## The effective electron mass across crystals of space group P3m1 and how to locate a target value

We have 12 crystals of space group P3m1 and want one with an effective electron mass of 1.27 mₑ, give or take 0.05 mₑ. The effective electron mass is calculated with LDA (VWN), using FLEUR MaX-R8.1, for one crystal at a time. The structures used here had already been relaxed with another method, PBE.

The table below lists the minimum direct gap of each candidate, taken from earlier calculations.

```
candidate	minimum direct gap (eV)
MgZnSe2	1.31
BaAlSiH	1.14
Zn5PbS6	1.21
Cd3SnSe2S2	0.67
YAlInN3	1.87
LaY2ScO6	3.60
LaLu2ScO6	3.61
ScAlAs2	1.54
Zn5HgS6	0.66
Zn5SnS6	0.90
YAlGaN3	1.49
Zn2SeS	1.14
```

The search is guided by a trend seen in earlier results for crystals of space group P3m1, where a larger minimum direct gap mostly goes with a larger effective electron mass.

For YAlGaN3, our first candidate, the calculation gives 0.38 mₑ.

To bring the result up, we pick a crystal with a larger minimum direct gap, namely LaY2ScO6 at 3.60 eV. The calculation gives 1.27 mₑ.

So this crystal fits the target within the tolerance, and we stop here.